Finding the thickness of a film with (010) faces that gives Ag2SO4 (Fddd) the wanted minimum direct gap

The question here is what thickness of a film with (010) faces brings the minimum direct gap of Ag2SO4 (Fddd) to 1.414 eV, to within 0.005 eV. Calculations with PBEsol in VASP answer it. Calculations were possible at 5.7, 8.5, 11.3 and 14.2 Å, and at no other settings.

Starting at 8.5 Å gives 1.458 eV. That's too high, and one run doesn't show which way to go, so the next is at 11.3 Å. It gives 1.428 eV. Good direction, too small a step. At 14.2 Å the result is 1.414 eV. Close enough to the target of 1.414 eV. Done after three runs.